Calculations with MACE-MPA-0, run in MACE 0.3.16, are used to find the biaxial strain in the (100) plane that gives WP2 (Cmc2_1) a maximum zone-centre phonon frequency without LO shift of 440.33 cm⁻¹ within 2.00 cm⁻¹. Runs may be made at -2, -1, 0, +1 and +2 %. No other settings are possible.

At +2 %, the first calculation yields 417.19 cm⁻¹.

Since the first run was made at an extreme setting and returned a value that was too low, the search can continue in one direction only. The next run used 0 % and gave 432.42 cm⁻¹.

Drawing a straight line through the last two results places the target at about -1.0 %. The run is made at -1 %, the nearest setting, and gives 440.87 cm⁻¹.

This value meets the tolerance, and no further runs are needed.